For AlSb (zinc blende), which biaxial strain in the (001) plane gives a phonon-limited electron mobility at 300 K in the strained plane of 722.0 cm²/(V s), to within 10.0 cm²/(V s)? Calculations with PBEsol, run in Quantum ESPRESSO 7.5, will tell us. For the mobility, the bands were fitted to HSE06 in VASP, and the electron–phonon couplings come from a GGA in Quantum ESPRESSO. The runs are restricted to 0, +0.5, +1 and +1.5 %, and no other settings can be used.

A first run at 0 % yields 343.7 cm²/(V s). At the extreme setting the value is too low. With no setting further out to try, the search has to continue on the opposite side, and +1 % is the next candidate. Its result is 722.0 cm²/(V s). The target of 722.0 cm²/(V s) is met within the tolerance, and the search ends here.